**Screening films that contain silicon by work function**

The target is a work function of 3.3 eV, within 0.1 eV, among 13 films that contain silicon. Each candidate's work function is calculated in turn with PBEsol in VASP 6.6.1.

The mean nearest-neighbour distance for each candidate, from earlier calculations:

| candidate | crystal structure | film | mean nearest-neighbour distance (Å) |
|---|---|---|---|
| CoNiSi2(100) | Pmn2_1 | 6.3 Å | 2.2081 |
| Ta2Si(101) | I4/mcm | 7.8 Å | 2.5658 |
| TaSi2(001) | I4/mmm | 12.2 Å | 2.5772 |
| Hf2SiSn(010) | P2_1/m | 5.9 Å | 2.6375 |
| NiPdSiGe(100) | Pmn2_1 | 6.9 Å | 2.3196 |
| TiWSi4(110) | F222 | 6.1 Å | 2.4443 |
| Ni4SiGe(100) | Pmn2_1 | 7.5 Å | 2.3378 |
| ZnSiSbAs(11-20) | R3m | 6.1 Å | 2.4153 |
| NbSi2(0001) | P6_222 | 8.8 Å | 2.5630 |
| ScHfSi(10-10) | P6_3/mmc | 8.1 Å | 2.7579 |
| PdPtSiGe(100) | Pmn2_1 | 5.4 Å | 2.4047 |
| HfMoSi(100) | Pnma | 13.8 Å | 2.5527 |
| NiRuSi4(101) | P4/mmm | 6.4 Å | 2.3085 |

Among films that contain silicon, a larger mean nearest-neighbour distance has mostly gone with a smaller work function in earlier results. That guided the choice here.

I started with PdPtSiGe(100). Its work function comes out as 4.7 eV. The result is above the target, so I took Hf2SiSn(010), with a larger mean nearest-neighbour distance of 2.6375 Å. It gives 4.1 eV. Above the target. ScHfSi(10-10) has a larger mean nearest-neighbour distance, 2.7579 Å, and gives 3.3 eV. This crystal is the one being sought, so the search ends after three runs.